**Selecting among crystals that contain tin by band gap**

We look for a crystal with a band gap of 1.5 eV, within 0.1 eV, among 12 crystals that contain tin. Candidates are calculated one at a time with LDA, using GPAW. Earlier calculations give the mean nearest-neighbour distance of each candidate, as listed below.

```
candidate,mean nearest-neighbour distance (Å)
MgAgSn (half-Heusler),2.75
Ba2TiSnO6 (Fm-3m),2.14
NaSnP (P6_3mc),2.68
LiMgPtSn (F-43m),2.75
ZnSnO2 (I4mm),2.06
SnSiO4 (F-43m),1.66
SnS2 (Fd-3m),2.55
Ge5SnN8 (R-3m),1.93
Si11Sn (R3),2.35
Si2GeSnC2 (P3m1),1.98
SnC (rock salt),2.35
Si3SnO8 (Pmmm),1.80
```

In earlier results for crystals that contain tin, the mean nearest-neighbour distance and the band gap mostly move in opposite directions, so that a larger mean nearest-neighbour distance tends to mean a smaller band gap. The candidates are picked with this in mind. We start with SnC, which gives 0.0 eV. The result is below the target. We therefore move to a crystal with a smaller mean nearest-neighbour distance, namely Ge5SnN8 (1.93 Å), which gives 1.5 eV. This is the crystal the search was looking for.